**Search over pressure for a target Fermi velocity in TiSiTe2 (Pmm2)**

This report covers a search for the pressure that gives TiSiTe2 (Pmm2) a Fermi velocity of 2.30 ×10⁵ m/s within 0.02 ×10⁵ m/s, based on PBE calculations in GPAW 26.7.0. The crystal structures were relaxed with rev-vdW-DF2 beforehand. No settings other than 0, 1.5, 3 and 4.5 GPa can be run.

Starting at 4.5 GPa, the result is 2.64 ×10⁵ m/s. Setting 1.5 GPa was chosen next. The first run, at the end of the available range, had given a value above the target, which leaves only settings on one side. The run with 1.5 GPa gives 2.47 ×10⁵ m/s. The last step went the right way but not far enough. The next run, at 0 GPa, gives 2.29 ×10⁵ m/s. The search ends here, since the result is close enough to the target. Total: three runs. Exactly 2.30 ×10⁵ m/s would correspond to about 0.08 GPa, by interpolation between runs.

For reference, the following table gives every run made so far, in chronological order.

| pressure (GPa) | mean Fermi velocity (×10⁵ m/s) |
|---|---|
| 4.5 | 2.64 |
| 1.5 | 2.47 |
| 0 | 2.29 |